Suppose we need the volume per atom of NbFeSb (half-Heusler) to be 17.658 Å³, to within 0.030 Å³. At which strain along [001] under uniaxial stress does that happen? Calculations with PET-OMat-S in UPET can tell us. Before you choose, check which settings are available. The calculations exist only for 0, +1.5, +3 and +4.5 %.

Starting at +4.5 %, the result is 18.177 Å³.
So far the value is too high. Since stretching a crystal usually gives it more volume, the next setting should lie on the side this points to, so we try +1.5 %. It gives 17.843 Å³.
A straight line through the last two runs reaches the target at about -0.2 %. The nearest available setting is 0 %, which gives 17.654 Å³.
That is within the tolerance, so 0 % is the answer, with 17.654 Å³ after three runs.